## Screening crystals that contain aluminium for band gap

Among 11 crystals that contain aluminium, one with a band gap of 1.29 eV, to within 0.10 eV, is sought. Each candidate is calculated in turn with PBEsol in VASP.

Known values of the mean atomic mass for all candidates are given below.

| candidate | structure | mean atomic mass (u) |
|---|---|---|
| YAl3N4 | Cm | 28.2 |
| Al5Cd2 | I4/mmm | 51.4 |
| GaAlAs2 | R-3m | 61.6 |
| Al2InCu3O6 | C2/m | 38.0 |
| TaAl2 | I4/mmm | 78.3 |
| Al3Ga2In3P8 | Cm | 50.8 |
| Al4Te3 | R-3m | 70.1 |
| AlSbO4 | P-42_1m | 35.5 |
| Al6SbN5 | P3m1 | 29.5 |
| Al3Ga2In2P7 | I-4m2 | 47.6 |
| MgZrAl2O6 | Imm2 | 26.5 |

Among crystals that contain aluminium, a higher mean atomic mass has mostly gone with a smaller band gap in earlier results. The search uses this to pick the next candidate. A first calculation for Al4Te3 yields 0.00 eV. This is too low, so a crystal with a lower mean atomic mass is next: Al5Cd2, at 51.4 u. It gives 0.00 eV. Since the value is below the target, AlSbO4 is chosen for its lower mean atomic mass of 35.5 u. Its result is 2.26 eV. The last two results, joined by a straight line, point to a mean atomic mass of about 42.3 u. Al2InCu3O6, at 38.0 u, is the closest left and gives 1.32 eV. This is the crystal that was looked for, and the search ends.